Of 13 crystals that contain tungsten, the one whose formation energy equals −2.0112 eV/atom to within 0.0800 eV/atom is to be identified. Calculations are done singly, with PBE using VASP. From previous calculations, the following values of the mean nearest-neighbour distance are known for the candidates.

| candidate | structure | mean nearest-neighbour distance (Å) |
|---|---|---|
| Ni4W | I4/m | 2.54 |
| Li2CuW2O8 | P-1 | 1.89 |
| Nb2WMo2 | Fmm2 | 2.74 |
| NbW3Si8 | Immm | 2.64 |
| Al6WO12 | R-3 | 1.88 |
| NbW3O8 | P2/m | 2.00 |
| Li6WSiS8 | P-42m | 2.28 |
| HfWMoC2 | R3m | 2.16 |
| TaW4 | R-3m | 2.76 |
| WSi2C3 | Imm2 | 1.91 |
| TaWN2 | P-3m1 | 2.21 |
| Al3In3WO12 | R3 | 1.93 |
| V2W | cubic Laves | 2.61 |

For crystals that contain tungsten, previous results indicate that the formation energy is mostly higher when the mean nearest-neighbour distance is larger. This is used to order the candidates.

First, Li6WSiS8 was calculated, giving −0.9811 eV/atom. Too high. Following the rule of thumb, Al3In3WO12 was chosen next for its smaller mean nearest-neighbour distance of 1.93 Å, and it gave −2.1502 eV/atom. Drawing a straight line through the previous two results pointed to a mean nearest-neighbour distance of about 1.97 Å. Among those left, NbW3O8 (2.00 Å) was closest. Its result was −2.0165 eV/atom. This identifies the crystal in question, and no further candidates were examined.